Among 9 crystals that contain aluminium, we search for one whose Young's modulus equals 34.8 GPa to within 7.0 GPa. Each candidate is calculated in turn with PET-OMat-S in UPET 0.3.1.

As a starting point, the following table gives the formation energy of each candidate, taken from earlier calculations.

```
candidate            formation energy (eV/atom)
Cs3NbAl2Ge3 (P-62m)                        0.16
AlPtIr (P3m1)                             -0.56
Al2CuAsTe2 (I-4m2)                        -0.38
Y2AlGaPd8 (Cmmm)                          -0.81
Ti2Ta2Al5Ni (P4mm)                        -0.39
Al6As4PN (Pmm2)                           -0.53
Al4Co3Ni (R3)                             -0.47
Al6GaBN8 (F-43m)                          -1.16
CaAlIn (Imma)                             -0.33
```

Within crystals that contain aluminium, earlier results link a higher formation energy to a lower Young's modulus in most cases, which offers a guide for the search.

The first candidate is Ti2Ta2Al5Ni, and its Young's modulus comes out as 182.0 GPa. This is too high, so a crystal with a higher formation energy is chosen next: Cs3NbAl2Ge3, with a formation energy of 0.16 eV/atom. It gives 35.5 GPa. This crystal is therefore the one being looked for, and the search stops.